## Finding the pressure that gives PbTiO3 (P4mm) a chosen band gap

The question now is at which pressure the band gap of PbTiO3 (P4mm) reaches 1.418 eV, to within 0.009 eV. I answer it with LDA calculations in SIESTA 5.4.2. Keep in mind that the only settings I am able to compute are 0, 5, 10 and 15 GPa.

My first calculation is at 5 GPa. It gives 1.528 eV. Too high, then. I do not yet know which way to move, so I try 10 GPa, which gives 1.473 eV. If the value changed linearly, the target would be reached at about 15.0 GPa. The closest available setting is 15 GPa. It gives 1.421 eV. That is within the tolerance, so I stop here.